**Biaxial strain in the (001) plane needed for the target mean nearest-neighbour distance of AgI (zinc blende)**

At which biaxial strain in the (001) plane does the mean nearest-neighbour distance of AgI (zinc blende) come to 2.866 Å, within 0.001 Å? We answer this with PBE calculations in the unnamed plane-wave code. At present, runs can be done only at -3, -1.5, 0, +1.5 and +3 %.

At 0 %, the first run gives 2.870 Å.

It is known that stretching a crystal usually moves its atoms apart. With the value too high, the next setting is −1.5 %, and it gives 2.864 Å.

The target of 2.866 Å lies between the results for −1.5 % and 0 %, which are neighbouring settings, but neither result is within tolerance. The closest is −1.5 %, with 2.864 Å. A straight line between the two results reaches the target at about −1.0 %.